This search looked among 13 crystals that contain tin for one with a mean nearest-neighbour distance of 1.99 Å, within 0.03 Å. Candidates were calculated one after another using PET-OMAD-S in UPET. The mean atomic mass of every candidate was already known and is listed below.

\begin{tabular}{lrr}
\hline
candidate & structure & mean atomic mass (u) \\
\hline
Sn2Se6C & C222 & 80 \\
Mg4GeSn & P4/mmm & 48 \\
CuSn & NiAs type & 91 \\
HgSnTeS & R3m & 120 \\
GeSnTeSe & P4/mmm & 99 \\
Si7Sn & Amm2 & 39 \\
V10Si3Sn3 & P-62m & 59 \\
CdCu2SnSe4 & I-4 & 84 \\
Ge7Sn5 & P3 & 92 \\
Ge2SnN4 & R3m & 46 \\
Si2GeSn3C6 & Cm & 46 \\
Si2Sn & P6/mmm & 58 \\
Ag2PdSn & P2\_1/m & 110 \\
\hline
\end{tabular}

Earlier results for crystals that contain tin showed that those with a higher mean atomic mass mostly had a larger mean nearest-neighbour distance. This guided the choice of candidates.

The first calculation, for HgSnTeS, gave a mean nearest-neighbour distance of 2.71 Å. Being too high, this pointed to a crystal with a lower mean atomic mass. The choice was Si2Sn, with 58 u, and it gave 2.63 Å. The value exceeded the target, so the search moved to a lower mean atomic mass, taking Ge2SnN4 (46 u). It gave 1.98 Å. The value was within the tolerance, so this crystal was taken as the result of the search.